Which of 10 crystals that contain germanium has a volume per atom of 15.712 Å³, within 0.400 Å³? We compute the volume per atom one candidate at a time with PBEsol in GPAW.

Candidates and their mean atomic mass, known beforehand:

| candidate | mean atomic mass (u) |
|---|---|
| GeSnTeSe (P4/mmm) | 99.5 |
| Fe3Rh3SiGe2 (P-6) | 72.2 |
| Ti2SiGe (Pmmm) | 49.1 |
| Zn2Ru4GeSn (P4/mmm) | 90.8 |
| TiGeSnC (P3m1) | 62.8 |
| MgZnGeSnO6 (R3) | 37.7 |
| Si3GeO8 (P2/m) | 23.7 |
| SiGe4Sn (C2) | 72.9 |
| Ti5Ge3 (P6_3/mcm) | 57.2 |
| Na2Zn3GeAs4 (C222) | 61.4 |

Earlier results show that, for crystals that contain germanium, the volume per atom is mostly larger when the mean atomic mass is higher. This guides which candidate comes next.

1. First up is SiGe4Sn: 21.463 Å³.
2. Too high. Next is Ti2SiGe, with the lower mean atomic mass of 49.1 u, giving 14.880 Å³.
3. From a straight line through the last two points, the mean atomic mass should be near 52.1 u. We choose Ti5Ge3, with 57.2 u, and obtain 15.683 Å³.

That is within tolerance. This crystal is the one looked for, and the search ends.